Which of 8 sheets that contain germanium reaches a minimum direct gap of 1.9 eV, within 0.1 eV, is settled by calculation. With r2SCAN+D3(BJ) in the unnamed code, the candidates are treated one at a time. The table below lists the mean nearest-neighbour distance of each candidate, as known from earlier calculations.

| candidate | form | mean nearest-neighbour distance (Å) |
|---|---|---|
| GeSnS4 | 2 layers | 2.2597 |
| Ge3As2P | 2 layers | 2.3901 |
| GeBiTe3 | single layer | 2.6668 |
| GeAsSe | single layer | 2.3892 |
| InGeTe3 | 2 layers | 2.6287 |
| GeSn2Se5S | 2 layers | 2.5868 |
| GeSbTe3 | single layer | 2.6531 |
| TiGeTe6 | 2 layers | 2.7815 |

Among sheets that contain germanium, a larger mean nearest-neighbour distance has mostly gone together with a smaller minimum direct gap in earlier results, and the search makes use of this.

We begin with Ge3As2P and obtain 1.4 eV. The result lies below the target. We therefore turn to a crystal with a smaller mean nearest-neighbour distance, namely GeSnS4 (2.2597 Å), and obtain 1.9 eV. The result meets the target of 1.9 eV within the tolerance, and this crystal is the one sought.